A target minimum direct gap among crystals that contain lead

Which of 12 crystals that contain lead has a minimum direct gap of 2.95 eV, within 0.10 eV? To answer this, candidates are calculated one after another with LDA in GPAW 26.7.0. All structures used here had first been relaxed with r2SCAN. The candidates and their known mean atomic masses are listed in the table.

```
candidate,structure,mean atomic mass (u)
ZrAl2PbO6,P4/mmm,44.84
HfAl2PbO6,P4/mmm,53.56
TiAl2PbO6,P4/mmm,40.50
ScNbPb2O6,Amm2,64.83
Hg2Pb6Se5S3,Pm,133.46
Pb4Se3S,P-6m2,137.22
Pb2SeS,Pmn2_1,131.36
Ti2SnPbO6,P4mm,51.76
PbHCl,P4/nmm,81.22
Pb8Se5S3,Pmm2,134.29
Ca3PbF8,Pm-3m,39.95
Zn3Pb3Te5S,P3m1,123.98
```

Among crystals that contain lead, a higher mean atomic mass has mostly come with a smaller minimum direct gap in earlier results. The search used this to decide which candidate to try.

The first calculation, for PbHCl, gives 2.12 eV.

This is too low, so a crystal with a lower mean atomic mass is next: HfAl2PbO6, whose mean atomic mass is 53.56 u. It gives 2.95 eV.

This is within the tolerance, and the search ended after two runs with this crystal.